# Band gap among crystals of four elements

Out of 15 crystals of four elements, which one has a band gap of 2.22 eV (within 0.10 eV)? To find out, we calculated the band gap for the candidates one after the other, using revTPSS in VASP. For the crystal structures we relied on a previous relaxation done with PBE.

For every candidate the mean atomic mass is already known, and we list it here.

```
candidate    structure  mean atomic mass (u)
ZrHf2TiO8         Pmm2                    52
AlFe2BiO6           R3                    44
Ti2Co2SiGe      Pmn2_1                    52
Ba2TaInO6       P4/mmm                    67
BaSrTi2O6           Pm                    42
ScZnGaO4           R3m                    35
VNiPt2Si2       Pmc2_1                    93
AlGaIn2O6           R3                    42
Li2V3MnO8          R3m                    25
AlGa2Sb2As        Imm2                    81
ScAlMgO4           R3m                    23
GaInBiP           Pmm2                   106
Ga2In4As3P3         Cm                    76
ZnAl4CdO8        F-43m                    30
ZnCd3Se2S2        Pmm2                    78
```

Previous results for crystals of four elements suggest that the mean atomic mass and the band gap tend to move in opposite directions: a higher mean atomic mass mostly means a smaller band gap. We let this guide our choice.

We started with AlGaIn2O6, which gives 2.00 eV.

This is lower than we want, so we went to ScZnGaO4, whose mean atomic mass of 35 u is lower. We get 2.26 eV.

This crystal fits the target of 2.22 eV, and the search ends after two runs.